Target: an electron affinity of 5.410 eV for SnS2 (single layer), give or take 0.007 eV. The setting to find is the biaxial strain in its plane. Calculations are done with PBEsol in SIESTA. The available settings are 0, +0.75, +1.5 and +3 %. There are no runs at any other setting.

We start at +1.5 %. That gives 5.427 eV. +3 % next, since the result is too high and a single run shows no direction. It gives 5.494 eV. That step went the wrong way, so next is +0.75 %, on the other side. It gives 5.390 eV. Between +0.75 % and +1.5 % there is no further setting, and the target of 5.410 eV lies between their results. Neither is close enough. The nearest is +1.5 % with 5.427 eV, and a straight line through the two results crosses 5.410 eV at about +1.16 %.